Finding the strain along [100] under uniaxial stress that gives Mg2Zn3O5 (Imm2) a chosen volume per atom

The task: find the strain along [100] under uniaxial stress at which the volume per atom of Mg2Zn3O5 (Imm2) comes to 12.37 Å³, within 0.01 Å³. The runs use MACE-MPA-0 in MACE 0.3.16. Each run must use one of the listed settings. These are -2, -1, 0, +1 and +2 %.

The search begins at +2 %, with a result of 12.40 Å³. Our value is too high. Because stretching a crystal usually gives it more volume, the search moves toward +1 %. That run gives 12.37 Å³. That is close enough to 12.37 Å³. The search stops after two runs.